A crystal with a chosen mean nearest-neighbour distance among crystals that contain nickel

We look for a crystal among 12 crystals that contain nickel with a mean nearest-neighbour distance of 2.345 Å. A result within 0.020 Å counts. Each candidate is calculated on its own with revPBE in SIESTA 5.4.2. Below is the known mean atomic mass for each candidate.

```
candidate       structure  mean atomic mass (u)
FeNi3          Cu3Au type                    58
FeNiO2               C2/m                    37
Ni3Pt          Cu3Au type                    93
VCoNi3Mo               C2                    64
NiPtSiGe           Pmn2_1                    89
FeNiO3                R32                    33
LuNi2         cubic Laves                    97
Ni3Cu2AgSn2          Pmm2                    81
Ni7RuSi4            P-3m1                    52
YNiBi        half-Heusler                   119
CoNi4Si10            R-3m                    38
TiNi               P4/nmm                    53
```

Earlier results for crystals that contain nickel show a trend. Those with a higher mean atomic mass mostly have a larger mean nearest-neighbour distance. I used this to choose the next candidate.

The first candidate is TiNi. Its mean nearest-neighbour distance comes out as 2.516 Å.

The result is above the target. The next candidate should have a lower mean atomic mass. We choose FeNiO2, at 37 u. It gives 2.105 Å.

Fitting a straight line to the last two results, we expect the target at a mean atomic mass of about 46 u. The best match left is Ni7RuSi4, with 52 u. This gives 2.363 Å.

It meets the target within the tolerance. The search needed three runs to find this crystal.